Calculations with PBE in ABINIT 10.8.3 are used to find the pressure at which KYS2 (R-3m) has a band gap of 2.31 eV, within 0.01 eV. The available settings are limited to 0, 1, 2 and 3 GPa.

A value of 2.35 eV results from the initial run at 0 GPa.

The first run was made at one end of the available settings, and its value was too high. Only settings on one side remain, so 1 GPa was run next. It gave 2.31 eV. The target of 2.31 eV is met at 1 GPa, with 2.31 eV, after two runs.